The question was which of 9 crystals that contain mercury had a band gap of 1.03 eV, within 0.09 eV. We calculated the band gap one candidate at a time, with PBEsol+D3(BJ) in GPAW. A prior relaxation with PBE+D3(BJ) supplied the crystal structures. For each candidate, the mean atomic mass was known in advance. The table gives it.

| candidate | structure | mean atomic mass (u) |
|---|---|---|
| Cd2Hg2I5Cl3 | Pmm2 | 114 |
| HgPBr | Cm | 104 |
| HgO | Pnma | 108 |
| Cd2HgCl6 | C2/m | 71 |
| ZnHgCl4 | P-4m2 | 68 |
| Hg2AsBr | R3m | 139 |
| CaHgCl4 | P-4m2 | 64 |
| HgSnSe3 | P3m1 | 111 |
| MgHgCl4 | P-4m2 | 61 |

For crystals that contain mercury, earlier data linked mean atomic mass and band gap. A higher mean atomic mass mostly came with a smaller band gap. That guided which candidate we tried.

We started with Hg2AsBr. It gave 0.00 eV. This was too low. We picked Cd2Hg2I5Cl3, with a lower mean atomic mass of 114 u. The result was 1.12 eV. That result lay within the tolerance. This was the crystal looked for, found after two runs.